Screening crystals of space group I-42d by maximum zone-centre phonon frequency without LO shift

We search 11 crystals of space group I-42d for a maximum zone-centre phonon frequency without LO shift of 172.5 cm⁻¹, within 8.0 cm⁻¹, using LDA calculations in SIESTA, one candidate after another. Known from earlier calculations, the mean nearest-neighbour distance of each candidate is given in the following table.

```
candidate  mean nearest-neighbour distance (Å)
InCuTe2                                   2.61
CdGeP2                                    2.38
GaAgSe2                                   2.46
GaAgTe2                                   2.65
GePbAs2                                   2.57
AlAuTe2                                   2.64
MgSiAs2                                   2.41
AgGaS2                                    2.33
MgSiN2                                    1.83
AgInTe2                                   2.73
NaAlTe2                                   2.71
```

To pick the next candidate, we use a trend seen in earlier results for crystals of space group I-42d: a larger mean nearest-neighbour distance mostly comes with a lower maximum zone-centre phonon frequency without LO shift.

The first candidate is CdGeP2, with a maximum zone-centre phonon frequency without LO shift of 385.5 cm⁻¹. Too high. A larger mean nearest-neighbour distance is needed, so GaAgTe2 (2.65 Å) is next, giving 212.0 cm⁻¹. From a linear estimate based on the last two results, the target lies near a mean nearest-neighbour distance of 2.71 Å. We take NaAlTe2 (2.71 Å) and get 343.7 cm⁻¹. The result for NaAlTe2 moved away from the target, against the rule of thumb, so mean nearest-neighbour distance is not all that counts. The search goes on. Since the result is too high, we pick a crystal with a larger mean nearest-neighbour distance, namely AgInTe2 (2.73 Å), and get 175.8 cm⁻¹. This crystal matches the target of 172.5 cm⁻¹ within the tolerance, so it is the one we were looking for.